The question for this part of the work was at what biaxial strain in the (010) plane the volume per atom of OsAs2 (Pnnm) comes to 17.50 Å³, within 0.02 Å³. We answered it with PBE calculations in GPAW 26.7.0. The set of settings we were able to run comprises 0, +0.5, +1 and +1.5 % and nothing else.

The search opened with a run at 0 %, which gave 17.37 Å³. The value obtained so far was too low, and since stretching a crystal usually gives it more volume, the search moved to +0.5 %, which gave 17.51 Å³. That is close enough to the target of 17.50 Å³, and no further runs were needed.